The aim was to identify the biaxial strain in the (0001) plane at which Si4PbC5 (R3m) has a maximum zone-centre phonon frequency without LO shift of 907.9 cm⁻¹, within 0.9 cm⁻¹. To this end, PET-OMat-S calculations were carried out with UPET. Only the settings -3.6, -2.4, -1.2 and 0 % could be sampled in the calculations.

The first calculation, performed at 0 %, yielded 899.4 cm⁻¹. The first run was performed at an end of the range of settings and fell short of the target. The remaining candidates therefore lay on one side only, and the calculation was repeated with -1.2 %, giving 908.3 cm⁻¹. Agreement within the tolerance was thereby reached after two runs, and the search was ended.